## Screening densities of states near the Fermi level of crystals of space group P4/mmm that contain ruthenium

Which of 14 crystals of space group P4/mmm that contain ruthenium has a density of states near the Fermi level of 1.42 states/eV per atom, within 0.04 states/eV per atom? Candidates are calculated one at a time with r2SCAN in GPAW 26.7.0. Known mean atomic mass for all candidates:

```
candidate   mean atomic mass (u)
Ti2CuRu                     65.1
RbRu2BiO6                   59.3
Al3CuRu2                    57.8
HfNbRu2Mo4                 107.2
NbRu                        97.0
Nb2PtRu                    120.5
La2AlRuO6                   50.2
Ru2SiGe                     75.7
PdRu                       103.7
SrTiRu2O6                   43.4
TiRu5W4                    128.9
Ba2NbRuO6                   56.5
Sr2NbRuO6                   46.5
CoRuSi2                     54.0
```

For crystals of space group P4/mmm that contain ruthenium, past results show a higher mean atomic mass usually together with a higher density of states near the Fermi level. Candidates are picked accordingly.

1. A first calculation on Ti2CuRu returns 0.92 states/eV per atom.
2. Below target, so the next pick is PdRu, whose mean atomic mass, 103.7 u, is higher. Result: 1.44 states/eV per atom.

Close enough to 1.42 states/eV per atom. This crystal is the one, found after two runs.